For NiSi2 (fluorite), the entropy at 298 K should reach 20.8 J/(K·mol of atoms), give or take 0.2 J/(K·mol of atoms). The setting varied is the pressure, and each run uses PET-OMAD-S in UPET. Runs are available only at the following settings: 0, 4, 8, 12 and 16 GPa.

The first run, at 0 GPa, gives 21.6 J/(K·mol of atoms). Since the first value, taken at one end of the available settings, was too high, the remaining candidates all lie on a single side. Next comes 8 GPa, and it gives 19.9 J/(K·mol of atoms).

Drawing a straight line through the last two results puts the target near 3.8 GPa. The closest setting on offer is 4 GPa, and it gives 20.7 J/(K·mol of atoms). This is close enough to 20.8 J/(K·mol of atoms), so no further runs are needed.